At which pressure does the mean nearest-neighbour distance of Zn4SeS3 (P-43m) reach 2.23 Å, within 0.01 Å? Calculations with PBEsol in VASP answer this. Runs are possible only at 0, 5, 10 and 15 GPa.

The search starts at 0 GPa with a result of 2.34 Å.
So far the value is too high. Given that pressure usually brings the atoms closer together, 5 GPa is run next and produces 2.30 Å.
Drawing a straight line through the last two runs puts the target at about 13.7 GPa. The run at 15 GPa, nearest to it, gives 2.23 Å.
With this result inside the tolerance, the search for 2.23 Å is complete.